At what uniaxial strain along z does the pressure of Al2O3 (corundum) come to -6.15 GPa, within 0.20 GPa? To answer this, we carried out PBE calculations with the unnamed code. Only the settings +0.75, +1.5, +2.25 and +3 % are accessible in these calculations.

We started at +0.75 %, which gives -1.63 GPa.

At this point the value is too high. It is known that stretching a crystal lowers the pressure in it. Following this, we chose +2.25 %, which gives -4.71 GPa.

Fitting a straight line to the last two points gives an estimate of about +2.95 %. The next run is at the nearest available setting, +3 %, and gives -6.17 GPa.

This is within the tolerance of the target, and the search ends here.